**Finding among crystals of the CsCl type that contain ruthenium a crystal with a given elastic constant C11**

Among 10 crystals of the CsCl type that contain ruthenium, the workflow searches for one with an elastic constant C11 of 275.6 GPa within 6.0 GPa. The elastic constant C11 is obtained from PBE calculations in VASP 6.6.1, one candidate at a time. The following table gives the formation energy of the candidates, as obtained in earlier calculations.

\begin{tabular}{lr}
\hline
candidate & formation energy (eV/atom) \\
\hline
ScRu & -0.51 \\
MnRu & 0.02 \\
FeRu & 0.18 \\
RuSi & -0.63 \\
HfRu & -0.80 \\
GaRu & -0.27 \\
AlRu & -0.65 \\
TiRu & -0.75 \\
RuGe & -0.22 \\
ZrRu & -0.65 \\
\hline
\end{tabular}

In earlier results for crystals of the CsCl type that contain ruthenium, the elastic constant C11 mostly falls as the formation energy rises, so that a higher formation energy goes with a lower elastic constant C11. The candidates are chosen accordingly.

For the first candidate, RuGe, the calculation gives 391.5 GPa. The last result exceeds the target, so FeRu is calculated next, with a higher formation energy of 0.18 eV/atom. It gives 276.9 GPa. The search is complete after two runs, because this crystal matches the target within the tolerance.